## Target band gap among crystals of space group Pm

This section searches 13 crystals of space group Pm for a band gap of 1.21 eV ± 0.08 eV. Calculations use GLLB-SC in GPAW, one candidate at a time. Crystal structures were relaxed with r2SCAN before these calculations.

Known values of mean atomic mass for all candidates:

| candidate | mean atomic mass (u) |
|---|---|
| Si4GePbN8 | 36 |
| ZnCd3Te4 | 114 |
| Al3InAs4 | 62 |
| ScAlGaInAs4 | 70 |
| Hg2Pb6Se5S3 | 133 |
| Cd4TeSeS2 | 90 |
| Pb2TeSe | 155 |
| Ta2NbVO10 | 48 |
| AlInB2N4 | 27 |
| Sc3InO6 | 35 |
| Cd3HgSe4 | 107 |
| Zn2Pb2Se3S | 102 |
| MgSiGeSnN4 | 37 |

The choice of the next candidate follows a trend seen in earlier results for crystals of space group Pm: a higher mean atomic mass mostly comes with a smaller band gap. MgSiGeSnN4 is calculated first. Result: 2.49 eV. This is too high, so a crystal with a higher mean atomic mass is next: Cd4TeSeS2, with 90 u. It gives 1.12 eV. The value is too low. ScAlGaInAs4, whose mean atomic mass is lower at 70 u, is calculated next and gives 1.21 eV. Search complete: this crystal meets 1.21 eV.